The question here is what thickness of a film with (100) faces brings the band gap of SrCl2 (Pnnm) to 5.84 eV, within 0.01 eV. Runs with r2SCAN in the unnamed code are used to find it. Calculations exist at 6.6, 9.9, 13.2 and 16.5 Å. Settings in between were not run.

The first setting tried is 9.9 Å, and the result is 5.74 eV. Since the value is too low and the direction is not yet known, a second run is made at 6.6 Å. The result is 5.84 eV. That meets the target: at 6.6 Å, the result is 5.84 eV. The search took two runs.